Strain along [100] under uniaxial stress required for a chosen transverse strain in La2ScAlO6 (I4/m)

Target: a transverse strain of 0.24 % for La2ScAlO6 (I4/m), to within 0.05 %, by varying the strain along [100] under uniaxial stress. Calculations were done with PBEsol in VASP. The settings open to us are limited to -2, -1, +1 and +2 %.

The first run, at +1 %, gives -0.24 %. The current value is too low. As a crystal that is stretched in one direction usually shrinks across it, -2 % is the sensible next step, and it gives 0.52 %. Drawing a straight line through the last two results suggests about -0.9 %. The nearest setting we can use is -1 %, giving 0.25 %. That is within the tolerance of the target, so the search stops here.